Calculations with PBEsol in VASP determine the biaxial strain in the (001) plane at which the volume per atom of Ga4As2PN (I-4) comes to 18.4 Å³, within 0.1 Å³. Runs are available only at -1, 0, +1 and +2 %.

The first run, at +2 %, gives 18.9 Å³. It is known that stretching a crystal usually gives it more volume. The value so far being too high, 0 % was chosen next and gave 18.6 Å³. A linear estimate from the last two results puts the target near -1.3 %. The closest setting is -1 %, which gives 18.4 Å³. This is within the tolerance. The search ends after three runs.